Using LDA in CP2K, we look for the share of S replaced by Se that brings the effective electron mass of GaAg2BS4 (I-4) to 0.189 mₑ, allowing a tolerance of 0.004 mₑ. No settings other than 0, 25, 50, 75 and 100 % were considered in the runs.

Starting at 50 %, the result is 0.142 mₑ.

This is too low, and a single run does not show which way to go, so a second run is made at 0 %. It gives 0.190 mₑ.

With the result now inside the tolerance, the search ends. It required two runs in all.

To reach exactly 0.189 mₑ, an interpolation between the runs suggests a setting of about 1.0 %.